**Finding a crystal with a given density among crystals of space group F-43m**

We look for a crystal with a density of 4.86 g/cm³, within 0.20 g/cm³, among 8 crystals of space group F-43m. Each candidate is calculated separately with PET-MAD-S 1.6, using UPET 0.3.1. Each candidate's mean atomic mass, which is already available, is given in the table below.

| candidate | mean atomic mass (u) |
|---|---|
| In5AuS8 | 73.40 |
| MgAgAuSn | 111.96 |
| LiCd2Ge | 76.10 |
| Li2GaPt | 69.67 |
| In5AgS8 | 67.03 |
| In5CuS8 | 63.87 |
| LuYMgOs | 119.60 |
| GeSn14C | 109.16 |

Among crystals of space group F-43m, a higher mean atomic mass has mostly gone together with a higher density in earlier results, and the search uses this as a guide. Starting with MgAgAuSn, we obtain 9.68 g/cm³. The result lies above the target, so the next choice is In5CuS8, with a lower mean atomic mass of 63.87 u. This gives 4.82 g/cm³. The result falls within the tolerance, so this crystal is the one sought, found after two runs.